Finding the right thickness of a hydrogen-capped film with (100) faces for a chosen electron affinity in Si3Ge (Fmm2)

Calculations with LDA, run in CP2K, are used here to find the thickness of a hydrogen-capped film with (100) faces that brings the electron affinity of Si3Ge (Fmm2) to 3.59 eV within 0.01 eV. Runs are possible at 5.8, 7.8, 9.7 and 11.7 Å, and at no other settings.

A first calculation is made at 5.8 Å. It returns 3.32 eV.

With the first run at a limit of the range and its value too low, the remaining candidates all lie on one side. Trying 7.8 Å next gives 3.39 eV.

The direction was right but the distance was not, so 9.7 Å comes next, with a result of 3.52 eV.

Heading the right way but not yet there, the next calculation goes on to 11.7 Å. It returns 3.59 eV.

Close enough: the search is complete.

The table that follows gathers every run in this search, from first to last.

| thickness (Å) | electron affinity (eV) |
|---|---|
| 5.8 | 3.32 |
| 7.8 | 3.39 |
| 9.7 | 3.52 |
| 11.7 | 3.59 |